The question is which of 14 crystals that contain zinc has a minimum direct gap of 5.1 eV, within 0.1 eV. The minimum direct gap is calculated with r2SCAN in VASP 6.6.1, one candidate at a time. All structures were first relaxed with PBE, and the properties were then calculated on those geometries. The mean atomic mass of every candidate is already known and is listed below.

| candidate | mean atomic mass (u) |
|---|---|
| MgZnHgTe3 (P3m1) | 112 |
| Ca2Zn2SeS3 (P3m1) | 48 |
| ZnCO3 (R-3c) | 25 |
| Mg3Zn2O5 (I4/mmm) | 28 |
| Mg2ZnCdO4 (Pm) | 36 |
| MgZn2O3 (Cm) | 34 |
| Mg2Zn3O5 (R-3m) | 32 |
| Zn2GeO3 (P3m1) | 42 |
| Zn3TeSeS (Imm2) | 72 |
| ZnHgPt2F12 (P-1) | 55 |
| Zn5Te2S3 (I-4m2) | 68 |
| Zn5TeSe4 (I-4m2) | 77 |
| Zn8Te3Se2S3 (Pm) | 72 |
| Zn5Te3Se2 (I-4m2) | 87 |

For crystals that contain zinc, earlier calculations indicate that where the mean atomic mass is higher, the minimum direct gap is mostly smaller. This trend steers the search.

First to be calculated is Zn3TeSeS, which comes out at 1.5 eV. As the result is too low, the search moves to a lower mean atomic mass and takes ZnCO3 (25 u), which comes out at 5.1 eV. The result lies within the allowed deviation from the target, and this crystal ends the search.